The exercise asked at which share of Ga replaced by Sc the density of AlGa3O6 (R3) reached 5.2 g/cm³, within 0.1 g/cm³. Calculations with SevenNet-0+D3(BJ) in SevenNet were used to answer it. The available settings were 0, 33.3, 66.7 and 100 %, and no calculations were made between or beyond them.

We began at 66.7 % and obtained 4.5 g/cm³. As the first value was too low and its trend unknown, a second run was made at 100 %, which gave 3.9 g/cm³.

From the last two runs, a linear estimate put the target at about 28 %. The nearest setting we could use was 33.3 %. It gave 5.1 g/cm³. With the result inside the tolerance around the target of 5.2 g/cm³, the search finished after three runs.